Aim of this experiment: find the share of Al replaced by Sc that brings the lattice parameter c of AlN (P4_2/mnm) to 3.27 Å (tolerance 0.02 Å). Method: r2SCAN, as implemented in the unnamed code. The runs can only be carried out at the following settings: 0, 25, 50, 75 and 100 %.

We begin with 75 %, which yields 3.40 Å.

The result lies above the target. Since one run gives no direction, we probe at 25 % and get 3.19 Å.

A straight line through the last two runs reaches the target at about 44 %. The nearest available setting is 50 %, which gives 3.28 Å.

The target is reached within the tolerance after three runs, and the search is complete.

Below, the runs described in this section are listed in the order in which they were done.

```
share replaced (%)	c (Å)
75	3.40
25	3.19
50	3.28
```